One candidate at a time, PBEsol calculations in VASP 6.6.1 give the elastic constant C11 of 8 crystals with the half-Heusler structure that contain lead, until one reaches 284.1 GPa within 7.0 GPa.

The mean nearest-neighbour distance of each candidate is known from earlier calculations:

| candidate | mean nearest-neighbour distance (Å) |
|---|---|
| YGaPb | 2.95 |
| HfPdPb | 2.75 |
| YZnPb | 2.88 |
| YCdPb | 3.01 |
| YAuPb | 2.92 |
| NbRhPb | 2.69 |
| CdPtPb | 2.82 |
| NbCoPb | 2.59 |

Earlier results for crystals with the half-Heusler structure that contain lead show that those with a larger mean nearest-neighbour distance mostly have a lower elastic constant C11, which guides the choice.

1. First, NbRhPb is calculated: 236.8 GPa.
2. The result is too low. Next is NbCoPb, whose mean nearest-neighbour distance is smaller (2.59 Å), giving 288.9 GPa.

The result meets the target of 284.1 GPa within tolerance, and the search ends with this crystal after two runs.